## Selecting one of the crystals of three elements by its Debye temperature

Among 8 crystals of three elements, one is sought whose Debye temperature lies within 20.0 K of 191.1 K. Each candidate is calculated in turn with PBE+D3 in CP2K.

The table below lists the volume per atom of each candidate, taken from earlier calculations.

| candidate | structure | volume per atom (Å³) |
|---|---|---|
| Ga4SbP3 | P-43m | 22.72 |
| H4NF | P6_3mc | 10.02 |
| GaGeSn2 | Cm | 23.60 |
| GaBP2 | R3m | 15.86 |
| BaSeS | Cc | 31.32 |
| LiAgH2 | R-3m | 10.27 |
| Al4SbAs3 | Amm2 | 24.83 |
| GaAlN2 | P4/mmm | 9.02 |

Earlier work on crystals of three elements shows that a larger volume per atom is mostly found together with a lower Debye temperature, and this is used to direct the search. Candidate 1: GaAlN2. Result: 892.8 K. Above target. Next: Al4SbAs3, larger volume per atom (24.83 Å³). Result: 357.5 K. On a linear estimate the target corresponds to a volume per atom of about 29.74 Å³. Among those left, BaSeS lies closest with 31.32 Å³. Its result is 179.6 K. The value 179.6 K for BaSeS satisfies the target of 191.1 K, which ends the search after three runs.